I looked for the biaxial strain in the (001) plane at which Al2In5N7 (C2) has a volume per atom of 14.06 Å³, allowing 0.02 Å³ either way, using PET-OMat-S in UPET. As it stands, we can compute results at -1.6, -0.8, 0, +0.8 and +1.6 % and at no other settings.

At 0 %, the first calculation gave 14.30 Å³. With the result too high, I relied on the fact that stretching a crystal usually gives it more volume. That points towards -1.6 %, which gave 14.05 Å³. With this result the target is met within the tolerance, after two runs. Between the runs, exactly 14.06 Å³ would lie at about -1.536 %, by interpolation.